Goal: among 11 crystals that contain bromine, one with a band gap of 2.72 eV, within 0.07 eV. Candidates run one by one with HSE06@PBE in GPAW 26.7.0. Relaxation of the structures was done earlier, with r2SCAN+D3(BJ).

Known mean atomic mass of the candidates:

<table>
<tr><th>candidate</th><th>mean atomic mass (u)</th></tr>
<tr><td>IrBr3 (C2/m)</td><td>107.98</td></tr>
<tr><td>Cd3Br4Cl2 (P-1)</td><td>80.86</td></tr>
<tr><td>SrPbBr4 (P4/nmm)</td><td>102.41</td></tr>
<tr><td>CdBr2 (R-3m)</td><td>90.74</td></tr>
<tr><td>BiTeBr (Pnma)</td><td>138.83</td></tr>
<tr><td>Be4I5Br3 (P1)</td><td>75.86</td></tr>
<tr><td>SrCaBr4 (P4/nmm)</td><td>74.55</td></tr>
<tr><td>AuBr (P4_2/ncm)</td><td>138.44</td></tr>
<tr><td>NbS2Br2 (P-1)</td><td>63.37</td></tr>
<tr><td>BrF3 (Cmc2_1)</td><td>34.22</td></tr>
<tr><td>HgBr (I4/mmm)</td><td>140.25</td></tr>
</table>

In earlier results for crystals that contain bromine, the band gap is mostly smaller when the mean atomic mass is higher. This is used to pick candidates.

The first candidate, Cd3Br4Cl2, gives 3.98 eV. The result is too high, so IrBr3 follows, its mean atomic mass higher at 107.98 u. Result 2.71 eV. This crystal meets the target of 2.72 eV within tolerance. Search ends.